The task is to find, among 12 crystals of four elements, a crystal whose effective electron mass is 0.244 mₑ to within 0.030 mₑ. Each candidate is calculated in turn with PBE, using GPAW.

Before starting, we gather the minimum direct gap of each candidate from earlier calculations in the following table.

| candidate | structure | minimum direct gap (eV) |
|---|---|---|
| MgCd2Se2S | Imm2 | 1.2 |
| Sr2HfSnO6 | I4/m | 3.9 |
| SrTi2SnO6 | P4mm | 2.3 |
| Hf2SiSnO8 | I-4m2 | 3.4 |
| Zn2CdSeS2 | P3m1 | 0.5 |
| ZrSnPb2O6 | P4/mmm | 2.4 |
| BaSrTi2O6 | Pm | 2.6 |
| BaSrZr2O6 | Pmm2 | 3.5 |
| ZrSn2PbO6 | P4/mmm | 1.4 |
| Cs2CdSnI6 | P4/m | 1.5 |
| Sc2Al2InN5 | C2/m | 1.6 |
| SrMg2SnH8 | P-3m1 | 1.9 |

The choice of candidates is guided by earlier results for crystals of four elements, in which a larger minimum direct gap mostly comes with a larger effective electron mass. The first candidate is SrMg2SnH8, and the calculation gives 0.376 mₑ. Since we are above the target, the next candidate should have a smaller minimum direct gap. We choose ZrSn2PbO6, whose minimum direct gap is 1.4 eV, and get 0.261 mₑ. With this result the search is over, because this crystal is the one being sought.